# Search for a target density among crystals that contain hafnium

We search 9 crystals that contain hafnium for a density of 11.08 g/cm³, within 0.20 g/cm³, calculating one candidate at a time with r2SCAN in VASP. For all candidates, the mean atomic mass is known in advance:

```
candidate	mean atomic mass (u)
HfV4N5 (I4/m)	45.2
HfMoSiC (R3m)	78.6
ZrHfTi2N4 (Cmmm)	52.7
Hf2NbWC4 (C2/m)	85.2
ZrHf2V2O10 (R3m)	47.3
SrCaHfSnO6 (F-43m)	52.1
HfGeSn2P4 (Cm)	76.6
ZrHfTa2NbC5 (Imm2)	78.5
ZrHfTi2Si4Ge4 (C2)	64.0
```

Earlier results for crystals that contain hafnium show that those with a higher mean atomic mass mostly have a higher density. This trend guides the choice of candidates.

The first candidate is HfV4N5, with a density of 7.98 g/cm³. This lies below the target. With its higher mean atomic mass of 76.6 u, HfGeSn2P4 is calculated next and gives 4.83 g/cm³. HfGeSn2P4 does not follow the expected trend: its result moved away from the target. Other factors besides the mean atomic mass matter, and further candidates are calculated. Being below the target, this calls for a higher mean atomic mass. Hf2NbWC4, at 85.2 u, gives 12.31 g/cm³. Being above the target, this calls for a lower mean atomic mass. ZrHfTa2NbC5, at 78.5 u, gives 11.09 g/cm³. The crystal matches the target value 11.08 g/cm³ within the tolerance, which ends the search.